Searching among crystals of four elements for a chosen maximum zone-centre phonon frequency without LO shift

This search runs through 15 crystals of four elements, one calculation at a time, until one has a maximum zone-centre phonon frequency without LO shift of 678 cm⁻¹, within 20 cm⁻¹. All calculations use PET-OMat-S in UPET 0.3.1.

Earlier calculations already provide the bulk modulus of each candidate, as listed below.

```json
[
  {"candidate": "BeGeAsP", "structure": "R3m", "bulk modulus (GPa)": 71.86},
  {"candidate": "MgZn2Se2S", "structure": "P-3m1", "bulk modulus (GPa)": 63.67},
  {"candidate": "TiAl3Ni3Mo", "structure": "R3m", "bulk modulus (GPa)": 151.07},
  {"candidate": "Co2PdPtO4", "structure": "C2/m", "bulk modulus (GPa)": 187.61},
  {"candidate": "TaAlCoCu", "structure": "P4mm", "bulk modulus (GPa)": 166.38},
  {"candidate": "AlGa2In3P6", "structure": "P3m1", "bulk modulus (GPa)": 66.66},
  {"candidate": "ZnCd4Te4Se", "structure": "R3m", "bulk modulus (GPa)": 36.98},
  {"candidate": "ZrHf2WC4", "structure": "C2/m", "bulk modulus (GPa)": 253.76},
  {"candidate": "In5B2As3P4", "structure": "R3m", "bulk modulus (GPa)": 60.40},
  {"candidate": "ZnSnTeC", "structure": "I2_12_12_1", "bulk modulus (GPa)": 63.65},
  {"candidate": "HfCoNiSi2", "structure": "I-4m2", "bulk modulus (GPa)": 178.54},
  {"candidate": "MnCoNi3Pd3", "structure": "P-4m2", "bulk modulus (GPa)": 154.84},
  {"candidate": "La2Sc2InN5", "structure": "C2/m", "bulk modulus (GPa)": 130.36},
  {"candidate": "Ta2NbCN2", "structure": "Pm", "bulk modulus (GPa)": 284.01},
  {"candidate": "MgCd3Se2S2", "structure": "Cmm2", "bulk modulus (GPa)": 48.95}
]
```

In earlier results for crystals of four elements, the bulk modulus and the maximum zone-centre phonon frequency without LO shift have mostly risen together, so that a higher bulk modulus meant a higher maximum zone-centre phonon frequency without LO shift. The search follows this trend.

First in line is TaAlCoCu, with a result of 316 cm⁻¹. Since the value falls short, the search moves to Ta2NbCN2, whose bulk modulus of 284.01 GPa is higher. It gives 710 cm⁻¹. Following a straight line through the latest pair of results gives a bulk modulus of about 274.46 GPa. At 253.76 GPa, ZrHf2WC4 is the closest candidate left, and it gives 686 cm⁻¹. This result is within the tolerance, and so this crystal is the answer to the search.